### Finding the right biaxial strain in the (110) plane for the volume per atom of HgTe (zinc blende)

Our aim was to tune the biaxial strain in the (110) plane until the volume per atom of HgTe (zinc blende) came within 0.03 Å³ of 35.88 Å³. All runs were done in the unnamed code with r2SCAN. Our choice was restricted to the settings we could actually run, which were 0, +0.5, +1 and +1.5 %.

The first run, at 0 %, gives 35.52 Å³. Since stretching a crystal usually gives it more volume and our value was too low, it made sense to try +1 % next. That run gave 35.90 Å³. This meets the target of 35.88 Å³ within the tolerance, which ends the search.